Screening crystals that contain lead by their minimum direct gap

The task is to find, among 12 crystals that contain lead, one with a minimum direct gap of 3.90 eV (within 0.10 eV). Candidates are calculated one by one using G0W0@PBE in VASP. The structures come from an earlier relaxation with PBEsol. Already known for all candidates is the mean atomic mass, listed below.

| candidate | structure | mean atomic mass (u) |
|---|---|---|
| HfPdPb | half-Heusler | 164.0 |
| CsPbI3 | P4/mbm | 144.2 |
| SiGeSnPbO8 | P2 | 46.2 |
| Cs2SnPbI6 | P4/m | 135.3 |
| MoSnPbO6 | P312 | 57.5 |
| CaPbF4 | R-3m | 53.9 |
| SrHfTiPbO6 | Pmm2 | 61.7 |
| ZrTiPb2Se6 | Cm | 102.7 |
| CsPbCl3 | cubic perovskite | 89.3 |
| ZrTiPb2O6 | R3m | 64.9 |
| ZrHfPb2O6 | R3m | 78.0 |
| CsPbBr3 | cubic perovskite | 116.0 |

We can use a trend seen before in crystals that contain lead: a higher mean atomic mass mostly comes with a smaller minimum direct gap. It points to the next candidate.

1. For CsPbBr3, the first candidate, the calculation gives 2.50 eV.
2. Since the result is too low, we turn to ZrHfPb2O6, which has a lower mean atomic mass (78.0 u). It gives 3.68 eV.
3. The linear estimate is a mean atomic mass of about 70.9 u. ZrTiPb2O6, whose mean atomic mass is 64.9 u, comes nearest and gives 3.92 eV.

This is the crystal we were looking for, so the search stops here.